The aim is to determine the pressure at which the minimum direct gap of AlGa3B2N6 (Cm) reaches 2.98 eV to within 0.01 eV. The question is addressed through calculations with PBEsol in VASP. Runs were possible at 0, 4, 8 and 12 GPa only, and the discussion below is confined to these settings.

As a starting point, the calculation at 12 GPa gives 3.02 eV. An extreme setting was chosen for the first run, and the result exceeds the target. Consequently the search is confined to one side of the range. The next run, at 4 GPa, returns 2.92 eV. From the last two runs, a linear estimate gives about 8.8 GPa. Of the available settings, 8 GPa lies closest, and it yields 2.98 eV. This is sufficiently close to the target value of 2.98 eV, and the search ends here.

In summary, the complete sequence of runs is set out in the following table.

| pressure (GPa) | minimum direct gap (eV) |
|---|---|
| 12 | 3.02 |
| 4 | 2.92 |
| 8 | 2.98 |